The aim is to find the biaxial strain in the (0001) plane at which the density of MgZnO2 (P-6m2) equals 4.466 g/cm³ to within 0.010 g/cm³. Calculations were performed with rigid-ion Morse in LAMMPS. Within this data set, the setting takes the values -2, -1, 0, +1 and +2 % only.

At +1 %, the first calculation yields 4.526 g/cm³. It is known that stretching a crystal usually lowers its density. As the value so far is too high, the next run used +2 % and yielded 4.466 g/cm³. This meets the target within the tolerance, so the search terminates.